The task is to find, among 16 crystals of two elements, one whose mean nearest-neighbour distance is 2.75 Å to within 0.03 Å. Each candidate is calculated separately with PBEsol+SOC in VASP.

The mean atomic mass of every candidate is already known and is listed below.

```
candidate	structure	mean atomic mass (u)
CdSe	rock salt	95.69
GeSn	I-4m2	95.67
LaN	rock salt	76.46
GaPd	CsCl type	88.07
VW	CsCl type	117.39
Ag3Pd	Cu3Au type	107.51
SiC	P-6m2	20.05
NaCl	rock salt	29.22
TiSe	WC type	63.42
SnPb3	I-42d	185.08
VSe	WC type	64.96
PtSb	NiAs type	158.42
InBi2	P6/mmm	177.59
MgS	wurtzite	28.18
InTe	rock salt	121.21
HfN	rock salt	96.25
```

The choice is guided by earlier results for crystals of two elements, in which a higher mean atomic mass mostly comes with a larger mean nearest-neighbour distance.

1. The first candidate is VSe, with a mean nearest-neighbour distance of 2.49 Å.
2. Too low. A higher mean atomic mass should help, so the next candidate is HfN, with a mean atomic mass of 96.25 u. It gives 2.25 Å.
3. For HfN, the value went the wrong way, contrary to the rule of thumb. The mean atomic mass clearly does not decide everything, and we go on. Since the value is too low, we choose PtSb, whose mean atomic mass is higher, at 158.42 u. Its result is 2.75 Å.

Since this result lies within the tolerance, this crystal is the one sought.